Tuning the lattice parameter b of BaZr2SnO6 (Pmm2) by share of Zr replaced by Hf

Which share of Zr replaced by Hf gives BaZr2SnO6 (Pmm2) a lattice parameter b of 8.3857 Å? The tolerance is 0.0020 Å. Runs with PBE in SIESTA settle this. Runs are available only at the following settings: 0, 25, 50, 75 and 100 %.

At 100 % the result is 8.3646 Å. The opening run used the extreme setting at one end. Its value lay below the target. The remaining candidates all lie on one side of it. Of these, 50 % comes next. It yields 8.3846 Å. This is close enough to the target. No further runs are needed.